ZnPbTe2 (I4/mcm): setting the volume per atom by adjusting the pressure

The aim was a volume per atom of 25.6 Å³ for ZnPbTe2 (I4/mcm), within 0.2 Å³, by adjusting the pressure. All runs were CHGNet 0.3.0 calculations in the chgnet package. The set-up only allows runs at 0, 2, 4 and 8 GPa, so I can't check any intermediate values.

A first calculation at 0 GPa came out at 29.9 Å³. So far the value had come out too high. As pressure lowers the volume per atom, the sensible next step was 4 GPa, and that run gave 27.0 Å³. That was the right direction but not far enough. Continuing to 8 GPa gave 25.5 Å³. That falls within the tolerance, so no further runs were needed.

For reference, here are all the runs described above, in the order I did them.

| pressure (GPa) | volume per atom (Å³) |
|---|---|
| 0 | 29.9 |
| 4 | 27.0 |
| 8 | 25.5 |